# Locating the biaxial strain in the (100) plane at which ReW (Cmmm) attains a target in-plane stress

The question addressed is which biaxial strain in the (100) plane brings the in-plane stress of ReW (Cmmm) to 4.521 GPa, within 0.900 GPa. Answers are obtained from PBEsol calculations carried out in VASP. Calculations are available only at the following settings: -2, -1, +1 and +2 %.

A first calculation is made at -1 % and returns -4.881 GPa. The result up to this point is too low. Given that more stretching needs more tensile stress, the setting +2 % is examined next. It gives 8.388 GPa. The last two results, joined by a straight line, point to about +1.1 %. Calculation at the nearest available setting, +1 %, returns 4.499 GPa. The target of 4.521 GPa is thereby met within the tolerance, and the search stops here.